Target: a Fermi velocity of 5.917 ×10⁵ m/s for NbCrN2 (P4/mmm), within 0.020 ×10⁵ m/s. The strain along [100] under uniaxial stress is varied, and each run is calculated with r2SCAN in VASP. The underlying structures come from a prior relaxation with PBEsol. Results can be obtained for -3, -1.5, 0, +1.5 and +3 %, but not for intermediate or other settings.

Starting at 0 %, the result is 6.082 ×10⁵ m/s.

Too high, and the direction is not yet known. A probe at +1.5 % gives 5.929 ×10⁵ m/s.

This lies within the tolerance, and the search is complete.